The task is to pick, from 10 crystals of space group P4/mmm, one with a band gap of 4.261 eV, allowing 0.100 eV either way. The band gap of each candidate is calculated with PBEsol0 in VASP 6.6.1, one at a time. Keep in mind that a different method, PBE, was used to relax the crystal structures before these calculations were done.

For each candidate we already know the mean atomic mass, as the following table shows.

```
candidate  mean atomic mass (u)
BaSrHf2O6                  67.8
BaSrZr2O6                  50.3
NaLaTi2O6                  35.4
YScN2                      40.5
ScAlN2                     25.0
Sr2ScNbO6                  40.9
ScInN2                     46.9
BaSrTi2O6                  41.7
Ba2TiSnO6                  53.7
Ba2ScNbO6                  50.9
```

Our choice was guided by earlier results for crystals of space group P4/mmm, which show that those with a higher mean atomic mass mostly also have a larger band gap. First we calculate BaSrHf2O6, which gives 5.781 eV. This is too high, so we next take a crystal with a lower mean atomic mass: Ba2TiSnO6, whose mean atomic mass is 53.7 u. It gives 4.293 eV. So this is the crystal that was sought, and the search ends at this point.